This section determines the biaxial strain in its plane at which Pt3SeS5 (single layer) has a minimum direct gap of 1.838 eV, to within 0.008 eV, using RPBE calculations in PySCF. Before these calculations, I relaxed the crystal structures with PBEsol. I could run the calculations only at the following settings: 0, +0.75, +1.5 and +2.25 %.

A first run at 0 % resulted in 1.934 eV. At the extreme setting used first, the result came out too high. This left settings on one side only, and the following run, at +1.5 %, gave 1.840 eV. Since this value lies within the tolerance, no further runs were needed, and the search took two runs in total.